We ask at which pressure the lattice parameter b of Ti4CoIr7 (C2/m) reaches 5.124 Å, within 0.003 Å, and answer this with MACE-MPA-0 calculations in MACE 0.3.16. It should be kept in mind that the calculations were restricted to 0, 2.5, 5 and 10 GPa.

Starting at 0 GPa, the result is 5.143 Å.

The current value is too high, and the physics offers a clear guide here: pressure usually shortens the lattice parameters. Following this, the search turns to 2.5 GPa, where the value is 5.125 Å. With the result now inside the tolerance, the search ends. It required two runs in all.